Among 12 crystals of space group R3m that contain antimony, which one reaches an elastic constant C12 of 24 GPa, within 2 GPa? Candidates are calculated one by one with SevenNet-l3i5 in SevenNet 0.13.0.

From earlier calculations, the mean nearest-neighbour distance of each candidate is already known:

| candidate | mean nearest-neighbour distance (Å) |
|---|---|
| GaCdSbSe | 2.60 |
| Al5SbAs3P | 2.48 |
| GaB3Sb2P2 | 2.11 |
| In5SbAs3P | 2.67 |
| In2SbP | 2.67 |
| TiCrCoNiSb2 | 2.52 |
| In5Sb4As | 2.82 |
| AlBSbAs | 2.26 |
| Ga5SbAs3P | 2.47 |
| GaInSb2 | 2.75 |
| Al8Sb3AsP4 | 2.46 |
| Al3BSb3As | 2.49 |

Among crystals of space group R3m that contain antimony, a larger mean nearest-neighbour distance mostly goes with a lower elastic constant C12, at least in earlier results. That is a useful guide here. Starting with Al8Sb3AsP4, the result is 39 GPa. With the last result too high, GaCdSbSe follows (mean nearest-neighbour distance 2.60 Å, which is larger), and it gives 27 GPa. Since the result is above the target, I picked In2SbP, with a larger mean nearest-neighbour distance of 2.67 Å, and got 30 GPa. Here In2SbP breaks the rule of thumb, moving away from the target, so more than mean nearest-neighbour distance matters. With the last result too high, GaInSb2 follows (mean nearest-neighbour distance 2.75 Å, which is larger), and it gives 24 GPa. It falls within the tolerance, so the crystal has been found.